Search for a given minimum optical phonon frequency among crystals of space group R3m

Among 10 crystals of space group R3m, one is sought whose minimum optical phonon frequency equals 121.0 cm⁻¹, to within 4.0 cm⁻¹. Candidates are calculated one after another with r2SCAN+rVV10, using the unnamed plane-wave code. Earlier calculations provide the volume per atom of each candidate, as listed in the following table.

```
candidate,volume per atom (Å³)
WSe2,20.72
GeSb2Te2S2,26.96
GeBi2Te4,32.62
InSe,29.44
ReTeS,20.99
In2GeTe4,29.92
InS,26.32
MoTe2,25.82
Ga2TeSe,27.46
InTe,35.77
```

Among crystals of space group R3m, previous calculations indicate that a larger volume per atom generally accompanies a lower minimum optical phonon frequency. The search is directed accordingly.

For InS, the first candidate, the minimum optical phonon frequency is found to be 47.6 cm⁻¹.

This result is too low, so a crystal with a smaller volume per atom is taken next: WSe2, whose volume per atom is 20.72 Å³. It gives 176.4 cm⁻¹.

The value lies above the target. The next candidate is therefore MoTe2, with a larger volume per atom of 25.82 Å³, and its calculation yields 120.3 cm⁻¹.

The value lies within the tolerance of the target, and the crystal sought has been identified after three runs.